We want the density of AlIn3N4 (Pm) to be 6.20 g/cm³, within 0.01 g/cm³, and vary the biaxial strain in the (100) plane to get there. The calculations use r2SCAN in VASP. The calculations are limited to -1.5, -0.75, 0, +0.75 and +1.5 %, and no other settings are possible.

The first run, at 0 %, gives 6.26 g/cm³. The value so far is too high. Since stretching a crystal usually lowers its density, the next setting should lie on the side that corrects this, so the next run uses +1.5 %. It gives 6.14 g/cm³. Drawing a straight line through the last two points puts the target near +0.75 %. We run at +0.75 %, the closest setting, and get 6.20 g/cm³. That is close enough to the target 6.20 g/cm³, and the search ends after three runs.